At what biaxial strain in the (0001) plane does Si7SnC8 (P3m1) reach a strain normal to the plane of 0.3 %, to within 0.1 %? Calculations with PET-MAD-S 1.6 in UPET can settle this. The settings available are -2.4, -1.2, +1.2 and +2.4 %. No other values can be run.

A first calculation at +2.4 % comes out at -0.6 %. The value so far is too low. Since a crystal that is stretched in a plane usually gets thinner across it, the next setting to try is -1.2 %, and that gives 0.3 %. The result is within the tolerance around the target, which ends the search after two runs.